At which share of Li replaced by Na does the lattice parameter a of Li2O (antifluorite) reach 5.52 Å, within 0.05 Å? We answer this with PET-OMAD-S calculations in UPET 0.3.1. We can only run the calculation at the following settings: 0, 37.5, 50, 75 and 100 %.

At 0 %, the starting point, the result is 4.58 Å. With the first run at one end of the range giving too low a value, the search can only continue toward the other end. The next step is 37.5 %, which yields 5.02 Å. Drawing a straight line through the last two points, we expect the target at about 80 %. At 75 %, the nearest setting we can use, the result is 5.37 Å. The linear estimate from the two latest results is about 91 %. The closest setting to that is 100 %, which gives 5.54 Å. The target is met at 100 %, where the result is 5.54 Å. In all we needed four runs.

For reference, all of these runs are collected here in the order they were carried out.

```
share replaced (%),a (Å)
0,4.58
37.5,5.02
75,5.37
100,5.54
```